Which of 8 crystals of four elements has a maximum zone-centre phonon frequency without LO shift of 856 cm⁻¹, within 10 cm⁻¹? The maximum zone-centre phonon frequency without LO shift is calculated for one candidate at a time with LDA in the unnamed plane-wave code.

Previous calculations give the following volumes per atom for the candidates.

| candidate | structure | volume per atom (Å³) |
|---|---|---|
| La2MnFeO6 | Fm-3m | 10.74 |
| TiSnSeO2 | Pmm2 | 16.28 |
| Cs2TiI5Br | I4mm | 36.55 |
| BaSrHf2O6 | R3m | 13.75 |
| Al2InBAs4 | R3m | 21.25 |
| K2TaNbO6 | P4/mmm | 12.35 |
| Al2InBP4 | R3m | 18.96 |
| Al2InBSb4 | R3m | 26.91 |

Previous calculations on crystals of four elements show that a lower maximum zone-centre phonon frequency without LO shift is mostly found together with a larger volume per atom. The next candidate is chosen with this in mind.

The first result, for Al2InBP4, is 729 cm⁻¹.

The result is too low, so a crystal with a smaller volume per atom is taken next: BaSrHf2O6, with a volume per atom of 13.75 Å³. It gives 861 cm⁻¹.

This is the crystal that was sought, and the search ends here.